Screening crystals that contain magnesium for a target effective electron mass

The task is to find a crystal with an effective electron mass of 0.102 mₑ among 10 crystals that contain magnesium. A result within 0.010 mₑ counts. We run LDA in GPAW 26.7.0, one candidate at a time.

Before we start, here is the minimum direct gap of each candidate, taken from earlier calculations.

```
candidate           minimum direct gap (eV)
MgZnO2 (P4/mmm)                         3.2
MgZn2Te3 (P3m1)                         1.4
MgAl2C2 (P-3m1)                         3.0
MgZn2Se3 (I-4m2)                        1.6
MgTe (wurtzite)                         2.4
Mg2AlCuTe4 (I-42m)                      1.5
Mg3Cd4HgTe8 (Pm)                        0.8
Mg2TiGeO6 (R3)                          3.4
MgGeN2 (Pna2_1)                         3.0
Mg2Cd2SeS3 (Pmm2)                       1.6
```

In earlier results for crystals that contain magnesium, minimum direct gap and effective electron mass mostly rise together. So we pick candidates by their minimum direct gap.

We begin with Mg3Cd4HgTe8. Its calculated effective electron mass is 0.083 mₑ. With the result below the target, the search moved to MgZn2Te3, whose minimum direct gap is larger at 1.4 eV, and obtained 0.102 mₑ. This crystal meets the target, 0.102 mₑ, and we stop after two runs.